### Which of the films that contain magnesium has the wanted surface energy

The task is to find, among 10 films that contain magnesium, a crystal with a surface energy of 0.8 J/m², give or take 0.1 J/m². We compute the candidates one by one with SevenNet-l3i5 in SevenNet 0.13.0. For each candidate, the mean nearest-neighbour distance is known from earlier calculations:

| candidate | crystal structure | film | mean nearest-neighbour distance (Å) |
|---|---|---|---|
| MgZr2O5(001) | Cmcm | 15.6 Å | 2.0147 |
| MgGeO3(11-20) | R-3 | 5.0 Å | 1.8828 |
| Mg3Te2S(11-20) | P3m1 | 10.9 Å | 2.5965 |
| MgZnF4(100) | Cmmm | 13.4 Å | 2.0007 |
| Mg3Au(0001) | P6_3/mmc | 17.0 Å | 2.7696 |
| MgZn2O3(110) | Cmc2_1 | 9.7 Å | 1.9425 |
| MgTiO3(0001) | R-3 | 4.7 Å | 1.8440 |
| Mg5Ge(10-10) | R32 | 9.4 Å | 2.8487 |
| BaMgC2O6(11-20) | R-3m | 10.1 Å | 1.5144 |
| MgSnO3(0001) | R-3 | 14.1 Å | 2.0322 |

Among films that contain magnesium, mean nearest-neighbour distance and surface energy mostly move in opposite directions: a larger mean nearest-neighbour distance tends to mean a lower surface energy. This guides our choice.

The search begins with Mg3Au(0001). The result is 0.6 J/m². Below target. Mg3Te2S(11-20) has a smaller mean nearest-neighbour distance, 2.5965 Å, and gives 0.3 J/m². Mg3Te2S(11-20) does not follow the rule of thumb and lands further off. The mean nearest-neighbour distance is not the whole story. We go on. Since the result is too low, the next candidate has a smaller mean nearest-neighbour distance: MgSnO3(0001), at 2.0322 Å, giving 0.8 J/m². This crystal fits, and the search is done after three runs.